Which of 12 crystals of space group P3m1 has an effective electron mass of 0.20 mₑ, to within 0.02 mₑ? The effective electron mass is calculated for one candidate at a time, with r2SCAN+rVV10 in VASP 6.6.1. Structural relaxation was done beforehand, with PBE. For each candidate the minimum direct gap is known from earlier work, and the values are shown below.

```
candidate   minimum direct gap (eV)
CdPbTe2                        1.56
BeCd2Te2Se                     0.95
B2PN                           1.06
TiSi3C4                        1.60
CdPbSe2                        1.81
In6AsP5                        0.59
MgCd2Te2Se                     0.92
Mg3TeSeS                       1.93
AlGaInP3                       1.36
Al6AsP5                        2.41
ZrHfSnO6                       3.50
ZnCd2Te2Se                     0.82
```

In earlier results for crystals of space group P3m1, crystals with a larger minimum direct gap have usually had a larger effective electron mass. The search makes use of this trend.

First, TiSi3C4 is calculated, giving an effective electron mass of 0.91 mₑ. Since the value is too high, we try In6AsP5, whose minimum direct gap is smaller at 0.59 eV. The result is 0.05 mₑ. A linear estimate from the last two results suggests a minimum direct gap of about 0.77 eV. Among those left, ZnCd2Te2Se is nearest, with 0.82 eV. Its result is 0.09 mₑ. The last two results, joined by a straight line, point to a minimum direct gap near 1.45 eV. We therefore try AlGaInP3 (1.36 eV), the nearest remaining candidate, and obtain 0.13 mₑ. This is too low, so the next candidate should have a larger minimum direct gap: CdPbTe2, with 1.56 eV. It gives 0.33 mₑ. Over five runs, no crystal matched. Taking the results and the search rule together, the minimum direct gap of the crystal sought ought to lie between 1.36 eV and 1.56 eV. No candidate left untried has a value in that range, so the search ends here. The best result was 0.13 mₑ, for AlGaInP3.